Task: among 8 crystals that contain phosphorus, identify one whose mean nearest-neighbour distance is 2.48 Å to within 0.01 Å. The mean nearest-neighbour distance is obtained with r2SCAN calculations in VASP 6.6.1, one crystal at a time.

The table gives the known mean atomic mass of each candidate.

```
candidate    structure  mean atomic mass (u)
Nb2Cd3Sb3P         R3m                102.14
La2Pd4As3P        Amm2                 95.92
Sr2BiSb2P         Imma                109.79
TaNb3As2P2        Pmm2                 83.93
SiSnP2            P3m1                 52.19
AlGaIn2As3P       Pmm2                 72.76
LuPO3             R-3c                 50.79
Ca2SiSnP4          I-4                 43.86
```

Earlier results for crystals that contain phosphorus show that those with a higher mean atomic mass mostly have a larger mean nearest-neighbour distance. This guides the choice.

The first candidate is La2Pd4As3P. Its mean nearest-neighbour distance comes out at 2.61 Å. Above target, so the next candidate has a lower mean atomic mass. This is AlGaIn2As3P, at 72.76 u, giving 2.48 Å. That is close enough to the target, so this crystal is the answer.